This section follows a search for the shear strain between [110] and [001] at which the minimum direct gap of AlP (zinc blende) equals 2.91 eV within 0.01 eV, using WC in FLEUR. The crystal structures used here had been relaxed beforehand with PBEsol. Runs exist for 0, +1.2, +2.4 and +3.6 % and for no other settings, so the question has to be answered on this grid.

The first run, at 0 %, gives 3.14 eV. Since the first run, made at the end of the range, gave a value that was too high, every setting that could lower it lies on the same side. We take +2.4 % next and find 3.00 eV. From a straight line through the two latest points, the target should lie near +3.9 %. The closest setting available, +3.6 %, yields 2.91 eV. This result is close enough to the target of 2.91 eV, and the search stops after three runs.